A search among crystals that contain titanium for a given formation energy

The goal was to identify which of 12 crystals that contain titanium has a formation energy of −2.7079 eV/atom to within 0.1000 eV/atom. For this purpose, the formation energy was calculated with PBE in GPAW, one candidate after another. Earlier calculations provide the volume per atom for each candidate, and these values are collected in the following table.

| candidate | volume per atom (Å³) |
|---|---|
| TiCoCuPt (P4mm) | 13.497 |
| TiTaSi2 (Cmmm) | 15.407 |
| TiCu (P4/mmm) | 14.370 |
| HfTi3O8 (P2/m) | 11.226 |
| Ti2Si3Ge (C222) | 14.687 |
| SrTi2PbO6 (Fm-3m) | 12.383 |
| MgTi11Si8 (P4/m) | 15.441 |
| Ti3AlGe (Pm-3m) | 20.416 |
| TiNbO4 (Pmn2_1) | 11.329 |
| TiNbGe (P3m1) | 17.540 |
| TiGe2 (Fddd) | 16.129 |
| Ti3Al3Ru2 (Pmm2) | 15.089 |

Earlier results for crystals that contain titanium show that those with a larger volume per atom mostly also have a higher formation energy, and this trend guided the choice among the candidates. The initial calculation, for TiCoCuPt, gives −0.4151 eV/atom. As the value lies above the target, the search continued with HfTi3O8, which has a smaller volume per atom of 11.226 Å³ and gives −3.0818 eV/atom. Going by a linear estimate through the last two results, the target lies at a volume per atom near 11.544 Å³. Among the remaining crystals, TiNbO4 is closest with 11.329 Å³, and it gives −2.7825 eV/atom. This crystal is therefore the one sought, and the search ended after three runs.